To find which of 8 crystals that contain tantalum has a formation energy of -2.6697 eV/atom within 0.0900 eV/atom, candidates are calculated singly with PBEsol in VASP.

The candidates and their known mean atomic masses are:

```
candidate,mean atomic mass (u)
TaNbAs2 (P3m1),106
TaGaAs (C2),109
TaAlS4 (Cmmm),56
TaWMo3As5 (P3m1),103
TaNbN (P1),96
HfTaNbSi3 (I4mm),89
Li2TaNbO6 (P4/mmm),38
K2TaNbO6 (I4mm),45
```

Earlier data on crystals that contain tantalum show that the formation energy is mostly higher where the mean atomic mass is higher. This holds for crystals that contain tantalum and directs the search.

The first candidate is TaNbAs2, with a formation energy of 0.1192 eV/atom. Since the value is above the target, K2TaNbO6 is chosen for its lower mean atomic mass of 45 u. Its result is -2.7017 eV/atom. This is the crystal that was looked for, and the search ends.